Screening of oxygen vacancies in crystals that contain oxygen for defect formation energy

Calculations with PBEsol in Quantum ESPRESSO 7.5, made for one candidate at a time, are used to identify which of 12 oxygen vacancies in crystals that contain oxygen has a defect formation energy of 2.4 eV, within 0.2 eV.

Each candidate's maximum shift of a host atom, from earlier calculations, appears in the table below.

| candidate | crystal structure | defect | max. shift of a host atom (Å) |
|---|---|---|---|
| HfWO5 | Pm | O vacancy (site 5 of 5), cell of 27 atoms | 0.5 |
| MgZnO2 | P3m1 | O vacancy (next to 1 Mg and 3 Zn), cell of 35 atoms | 0.2 |
| WMoO6 | P4cc | O vacancy (next to 1 Mo), cell of 31 atoms | 0.6 |
| Ba3Zr2O7 | I4/mmm | O vacancy (site 2 of 3), cell of 23 atoms | 0.1 |
| Sr2HfSnO6 | I4/m | O vacancy (4-fold site), cell of 29 atoms | 0.3 |
| ZrHf2TiO8 | I-42m | O vacancy (4-fold site), cell of 23 atoms | 0.2 |
| Ba2ZrHfO6 | P4/mmm | O vacancy (next to 2 Hf), cell of 29 atoms | 0.1 |
| ZrTi3O8 | Cm | O vacancy (site 7 of 8), cell of 35 atoms | 0.2 |
| MgSiO3 | C2/m | O vacancy (next to 1 Mg and 2 Si), cell of 29 atoms | 0.1 |
| LaAgSO | P4/nmm | O vacancy, cell of 31 atoms | 0.2 |
| Na2AlCoO4 | C2/m | O vacancy (next to 2 Al and 1 Co), cell of 31 atoms | 0.1 |
| InAuO2 | R-3m | O vacancy, cell of 27 atoms | 0.8 |

Guided by earlier results for oxygen vacancies in crystals that contain oxygen, in which a larger maximum shift of a host atom mostly came with a lower defect formation energy, the search picks its candidates accordingly.

The first candidate is the O vacancy in Sr2HfSnO6, with a calculated defect formation energy of 4.6 eV. Too high a result leads to the O vacancy in WMoO6, a candidate with a larger maximum shift of a host atom (0.6 Å). The calculation gives 2.4 eV. With a result of 2.4 eV, the O vacancy in WMoO6 meets the target of 2.4 eV, and the search ends after two runs.